The volume per atom of Zr2TiO6 (Immm) is to be brought to 10.48 Å³, within 0.01 Å³, by adjusting the pressure. All runs use PBE in GPAW. The runs were restricted to 0, 1.5, 3 and 6 GPa, and no other settings can be evaluated.

At 0 GPa, the initial calculation yields 10.54 Å³. At this stage the result is too high. It is known that pressure lowers the volume per atom. The search therefore moves to 1.5 GPa, where the value is 10.47 Å³.

The target is thereby reached within the tolerance, which ends the search after a total of two runs. An interpolation between the runs places the exact value of 10.48 Å³ at approximately 1.29 GPa.